## Search over pressure for a target lattice parameter b in Sc2SiGeO7 (Cm)

For Sc2SiGeO7 (Cm), the pressure was sought at which the lattice parameter b equalled 8.570 Å to within 0.010 Å. All runs used MACE-MPA-0 in MACE. Runs were possible only at 0, 4, 8 and 12 GPa.

The search started at 0 GPa, which gave 8.737 Å.

It was known that pressure usually shortens the lattice parameters. As the current value was too high, the search moved to 8 GPa, which gave 8.568 Å.

That value lay within the tolerance, and the search was closed.